# Ga2In2Sb3P (R3m): adjusting biaxial strain in the (0001) plane to reach a chosen mean nearest-neighbour distance

Goal: find the biaxial strain in the (0001) plane at which the mean nearest-neighbour distance of Ga2In2Sb3P (R3m) reaches 2.6723 Å, within 0.0020 Å. We run PET-OMat-S calculations in UPET 0.3.1. We can run the calculations only at -1, 0, +1 and +2 %.

The run at 0 % gives 2.6681 Å. We know that stretching a crystal usually moves its atoms apart. With the value too low, the next setting is +2 %, and it returns 2.6836 Å. Drawing a straight line through the last two points puts the target near +0.5 %. At +1 %, the nearest option, we obtain 2.6756 Å. The target of 2.6723 Å lies between the results for 0 % and +1 %, which are neighbouring settings, but neither result falls within the tolerance. The closest is +1 %, with 2.6756 Å. A straight line between the two results reaches the target at about +0.6 %. The search ends without a match.